# The share of As replaced by P needed for a chosen lattice parameter b in Ga5InSb3As3 (Cm)

For Ga5InSb3As3 (Cm), which share of As replaced by P brings the lattice parameter b to 4.241 Å, within 0.009 Å? We calculate it with SevenNet-l3i5, using SevenNet. Any run has to use one of 0, 33.3, 66.7 and 100 %. Settings in between are not available.

Starting from 0 %, we obtain 4.259 Å.

The first run used an end of the available range and gave a value above the target. Only settings on one side remain, so 33.3 % is run next. It gives 4.214 Å.

0 % and 33.3 % are neighbouring settings, and the target of 4.241 Å lies between their results. Neither result is within the tolerance, though. The closer one is 0 %, at 4.259 Å. A straight line between the two results reaches 4.241 Å at about 13 %.